Among 11 crystals of space group I-4 that contain arsenic, we look for one whose shear modulus is 29.9 GPa, allowing 0.9 GPa. Each candidate's shear modulus is calculated in turn using PET-OMat-S in UPET 0.3.1.

For reference, the table lists the formation energy of each candidate, taken from earlier calculations.

```
candidate    formation energy (eV/atom)
Al5AsP4                           -0.60
Ga5As4P                           -0.35
Hg2GeSnAs4                         0.02
Be2SiGeAs4                        -0.20
Be2GeSnAs4                        -0.17
MgCdGe2As4                        -0.17
GaInCdSiAs4                       -0.19
Cd2GePbAs4                        -0.02
AlGa4As5                          -0.36
Zn2GeSnAs4                        -0.17
Al4SbAsP2                         -0.44
```

To decide which candidate to try, we rely on earlier results for crystals of space group I-4 that contain arsenic, in which those with a higher formation energy mostly have a lower shear modulus. Beginning with Be2SiGeAs4, we find a shear modulus of 52.5 GPa. Since the result is above the target, we turn to a crystal with a higher formation energy, namely Hg2GeSnAs4 (0.02 eV/atom). It gives 21.9 GPa. Drawing a straight line through the last two results, we expect the target near a formation energy of -0.04 eV/atom. The closest remaining candidate is Cd2GePbAs4 (-0.02 eV/atom), which yields 19.5 GPa. The result for Cd2GePbAs4 does not follow the expected trend and lies further from the target. So the formation energy is not all that counts, and the search goes on. Since the result is below the target, we turn to a crystal with a lower formation energy, namely GaInCdSiAs4 (-0.19 eV/atom). It gives 30.5 GPa. We have therefore found the crystal in question and can stop here.